# Finding the biaxial strain in the (0001) plane that gives AlBN2 (P3m1) a set maximum zone-centre phonon frequency without LO shift

Quantum ESPRESSO calculations with PBEsol guide the search. The target is a maximum zone-centre phonon frequency without LO shift of 1038 cm⁻¹ for AlBN2 (P3m1), within 1 cm⁻¹. We vary the biaxial strain in the (0001) plane. We can run the calculation only at -4.5, -3, -1.5 and 0 %.

At 0 % the calculation gives 1020 cm⁻¹. With the first run placed at the extreme end of the range and its result too low, the search could only move in one direction. -1.5 % was therefore tried next, giving 1024 cm⁻¹. We are closer but not there. So we continue to -3 % and get 1030 cm⁻¹. The last two runs give a linear estimate of about -5.0 %. We choose -4.5 %, the closest setting, and find 1038 cm⁻¹. We are within the tolerance now, and the search stops after four runs.